Problem: at which biaxial strain in the (001) plane does the density of Sn (I4_1/amd) reach 7.045 g/cm³, to within 0.020 g/cm³? We answer this with PET-OMat-S calculations in UPET. Keep in mind that calculations are available only at -1, 0, +1 and +2 %, so the answer has to be one of these settings.

The first run, at +2 %, gives 6.699 g/cm³. So far the result is too low. Recall that stretching a crystal usually lowers its density. Following that, we try +1 % next and obtain 6.808 g/cm³. A linear estimate from the last two points puts the target near -1.2 %. We take the closest setting, -1 %, and obtain 7.039 g/cm³. This is within the tolerance, so the search stops here.